This section describes a search among 12 crystals that contain tin for a formation energy of -1.560 eV/atom, with a tolerance of 0.070 eV/atom. Calculations are performed with PBEsol in VASP 6.6.1, one candidate at a time. For all candidates, the mean atomic mass is available in advance, as listed below.

| candidate | structure | mean atomic mass (u) |
|---|---|---|
| MgSn3O4 | P-1 | 56 |
| Ge4Sn2Te3Se3 | Cm | 96 |
| Sn2Bi2O7 | Fd-3m | 70 |
| Ga4SnO8 | C2/m | 40 |
| Cs2SnPbI6 | P4/m | 135 |
| MgSnBiP | I2_12_12_1 | 96 |
| Ti3SnO8 | R-3 | 33 |
| Ge2Sn4Se3S3 | P2/m | 79 |
| TiSn3Se4S4 | Cm | 71 |
| SnPb2Se2S | Immm | 121 |
| HfSn2N4 | P2_1/m | 67 |
| CdSnTeS | P4/mmm | 98 |

Candidates are selected using a trend found in earlier results for crystals that contain tin: those with a higher mean atomic mass mostly have a higher formation energy. For Ga4SnO8, the first candidate, the calculated formation energy is -1.917 eV/atom. The last result falls short of the target. A candidate with a higher mean atomic mass is therefore calculated: MgSn3O4 (56 u), which yields -1.606 eV/atom. This crystal is therefore accepted as the one looked for, and the search is concluded.